The aim is to find, among 9 crystals that contain zirconium, one whose Fermi velocity equals 4.062 ×10⁵ m/s within 0.100 ×10⁵ m/s. Candidates are calculated one at a time with optB88-vdW, using CP2K.

For each candidate, the volume per atom from earlier calculations is given below.

```
candidate  structure  volume per atom (Å³)
ZrMoC2          R-3m                11.560
ZrCl            R-3m                22.513
ZrNbN2        P4/mmm                11.470
ZrMoN2          R-3m                11.132
ZrC        rock salt                13.004
ZrGa3         I4/mmm                17.904
ZrTaCN           R3m                11.677
ZrTiN2          R-3m                10.860
Zr2SiGe         C2/m                19.255
```

Earlier results for crystals that contain zirconium link a larger volume per atom to a lower Fermi velocity in most cases, and the candidates are chosen accordingly.

ZrGa3 is calculated first and gives a Fermi velocity of 7.257 ×10⁵ m/s.

This is above the target, so a crystal with a larger volume per atom is next: ZrCl, with 22.513 Å³. It gives 2.079 ×10⁵ m/s.

This is below the target, so a crystal with a smaller volume per atom is next: Zr2SiGe, with 19.255 Å³. It gives 3.871 ×10⁵ m/s.

No untried candidate has a volume per atom in the interval from 17.904 Å³ to 19.255 Å³, which is where the results and the search rule locate the wanted crystal. The search therefore stops here. The nearest result was that of Zr2SiGe, 3.871 ×10⁵ m/s.